**Which strain along [010] under uniaxial stress gives Fe2NiPt (P2/m) the wanted density of states near the Fermi level**

This exercise finds the strain along [010] under uniaxial stress giving Fe2NiPt (P2/m) a density of states near the Fermi level of 0.96 states/eV per atom, within 0.01 states/eV per atom. All runs are PBE calculations in VASP 6.6.1. The calculations can be set up for the following settings and no others: -1.5, 0, +1.5 and +3 %.

Starting at 0 % gives 0.89 states/eV per atom.

Too low, but a single point does not tell the direction. The second run, at +3 %, gives 0.96 states/eV per atom. The deviation from the target of 0.96 states/eV per atom is within the tolerance, so no further runs are needed.